At which biaxial strain in the (001) plane does the volume per atom of HfN (rock salt) reach 11.94 Å³, within 0.03 Å³? Calculations with MACE-MPA-0 in MACE answer this. Runs are possible only at 0, +0.75, +1.5 and +2.25 %.

We begin at 0 % and get 11.65 Å³. So far the value is too low. Since stretching a crystal usually gives it more volume, we move to +0.75 %. The result is 11.76 Å³. The last two runs give a straight line. It reaches the target at about +1.98 %. We run at +2.25 %, the nearest setting, and get 12.01 Å³. A straight line through the last two runs reaches the target at about +1.83 %. The nearest available setting is +1.5 %. It gives 11.88 Å³. Settings +1.5 % and +2.25 % are neighbours. The target 11.94 Å³ lies between their results. Neither result is close enough. +1.5 % comes closest, with 11.88 Å³. On a straight line between the two, the target is reached at about +1.85 %.